Looking for the right volume per atom among crystals that contain cadmium

Here we search for a volume per atom of 9.5 Å³, within 1.0 Å³, among 15 crystals that contain cadmium. Candidates are calculated one at a time with PBE in VASP.

Before starting, here is the mean atomic mass of every candidate:

| candidate | structure | mean atomic mass (u) |
|---|---|---|
| Mg2CdHgTe3S | Pmm2 | 97.06 |
| AlInCdTe4 | I-4 | 109.23 |
| Mg8ZnCdO10 | R-3m | 26.61 |
| MgCd2Te2S | Imm2 | 89.40 |
| CdCoSb4 | P2_1/c | 109.73 |
| Mg3Cd3Te5Se | P3m1 | 93.93 |
| InCd3As2P | P-6m2 | 90.41 |
| RbCdHg3As3 | Pmm2 | 128.05 |
| MgCdTeS | Cm | 74.09 |
| HgCdSe2 | P3m1 | 117.74 |
| Zn3Cd2O5 | R3m | 50.10 |
| CdS2 | Pa-3 | 58.84 |
| Cs2CdAu4S4 | Ibam | 117.67 |
| CdCo4CuO8 | F-43m | 38.55 |
| Sr2CdReO6 | Fm-3m | 56.99 |

For crystals that contain cadmium, a higher mean atomic mass mostly goes with a larger volume per atom, according to earlier results. This helps us decide which candidate to try. For CdS2, our first candidate, the calculation gives 21.9 Å³. Since we are above the target, we move to a lower mean atomic mass and try Mg8ZnCdO10, with a mean atomic mass of 26.61 u. This gives 10.0 Å³. We are within the tolerance now, so the search stops here with this crystal after two runs.